Picking one of the point defects in crystals that contain antimony by its change in volume per atom

The question was which of 11 point defects in crystals that contain antimony had a change in volume per atom of 0.718 %, within 0.090 %. We calculated the change in volume per atom one candidate at a time, with PBE in VASP 6.6.1.

Earlier work had computed the distance to the site's neighbours for all candidates. The values follow.

```
candidate     crystal structure                      defect  mean distance to neighbours (Å)
AlGaIn2Sb4                 P3m1  Pb-doped, cell of 32 atoms                            2.959
Ag3Sb                      Pmm2                    16.7% Cd                            3.080
Al4Ga4Sb5As3                 Cm  Hg-doped, cell of 32 atoms                            2.731
ZnSiSb2                    P3m1                    11.1% Ga                            2.738
Al3In2Sb5                   R3m  Pb-doped, cell of 30 atoms                            2.971
Sn2SbCl                    R-3m  Br-doped, cell of 28 atoms                            3.263
Al6Sb2As3P                   Cm  Te-doped, cell of 36 atoms                            2.758
Al2GaIn2Sb5                 R3m  Ge-doped, cell of 30 atoms                            2.782
Ga5In3Sb8                    Pm  Au-doped, cell of 32 atoms                            2.718
Ga2In2SbAs3                  Pm  Zn-doped, cell of 32 atoms                            2.546
Mn2BiSb                   P-6m2                      25% Pb                            2.832
```

The choice followed earlier results for point defects in crystals that contain antimony. In these, the change in volume per atom was mostly larger where the distance to the site's neighbours was larger.

ZnSiSb2 with 11.1% Ga was calculated first. The change in volume per atom was 0.103 %.

Below the target. A crystal with a larger distance to the site's neighbours was needed. We took Ge-doped Al2GaIn2Sb5 (2.782 Å), which gave 0.658 %.

This was the crystal we were looking for. The search stopped.